## Search among crystals of space group Cm for a target Debye temperature

We searched 11 crystals of space group Cm for one with a Debye temperature of 463.17 K (within 20.00 K). Candidates were calculated one after another with PBEsol in VASP.

The table below lists the mean nearest-neighbour distance of each candidate, taken from earlier calculations.

\begin{tabular}{lr}
\hline
candidate & mean nearest-neighbour distance (Å) \\
\hline
Nb2As3P & 2.534 \\
Mg4Te3Se & 2.684 \\
GaIn2SbAs2 & 2.559 \\
KLaC2O6 & 1.542 \\
Li2HgSiTe3S & 2.421 \\
NaLiSi4N6 & 1.798 \\
Al2GaPN2 & 1.983 \\
Nb2AsP3 & 2.492 \\
Ga3InSbAs3 & 2.498 \\
In2CdSnAs3P & 2.575 \\
Sc2TiSnO7 & 1.910 \\
\hline
\end{tabular}

The choice followed earlier results for crystals of space group Cm, in which a larger mean nearest-neighbour distance was mostly accompanied by a lower Debye temperature.

A first calculation for In2CdSnAs3P gave 243.34 K. Too low. The next candidate, Li2HgSiTe3S, had a smaller mean nearest-neighbour distance of 2.421 Å and came out at 171.35 K. The result for Li2HgSiTe3S moved away from the target, against the rule of thumb, so the mean nearest-neighbour distance was not all that counted. The search went on. Since the result was too low, we chose Sc2TiSnO7, with a smaller mean nearest-neighbour distance (1.910 Å). Its result was 453.98 K. The result was within the tolerance, and the search ended with this crystal.